**Finding a match for a given electron affinity in films that contain sulfur**

Search among 11 films that contain sulfur for an electron affinity of 4.124 eV, tolerance 0.040 eV. Method: LAK in VASP 6.6.1, one candidate per run. The input structures had already been relaxed using PBE. From earlier calculations, the band gap of every candidate is known. It is listed below.

```
candidate       crystal structure                    film  band gap (eV)
ZnS(10-10)               wurtzite                  16.7 Å           3.01
CoSbS(001)                  P2_13                  11.7 Å           0.50
Mg3Te2S(10-10)                  –  12 Å, S at the surface           3.10
Cd3TeSeS(100)                Imm2                   8.9 Å           1.59
CuAgS(010)                   Cmcm                  10.3 Å           0.75
MgCdS2(11-20)                P3m1                   8.2 Å           3.14
CdZnS2(11-20)                 R3m                   8.0 Å           2.62
Ge3TeSeS(010)                  Cm                   4.0 Å           1.27
Cd3Se2S(110)               Cmc2_1                   8.5 Å           2.15
Ag2SO4(001)                  Fddd                   6.1 Å           2.04
TaTlS3(010)                  Pnma                   7.1 Å           2.49
```

In earlier results for films that contain sulfur, band gap and electron affinity mostly move in opposite directions. A larger band gap points to a smaller electron affinity. The next candidate is picked on that basis.

First candidate: Ag2SO4(001). Its electron affinity is 4.738 eV. Too high, so we look for a larger band gap. MgCdS2(11-20) has 3.14 eV. It gives 3.591 eV. The last two results, on a straight line, point to a band gap of about 2.63 eV. CdZnS2(11-20) (2.62 eV) is nearest and gives 3.835 eV. A straight line through the last two results puts the target at a band gap of about 2.00 eV. Of those left, Cd3Se2S(110) comes nearest (2.15 eV). It gives 4.134 eV. Result accepted: Cd3Se2S(110), with 4.134 eV. Total: four runs.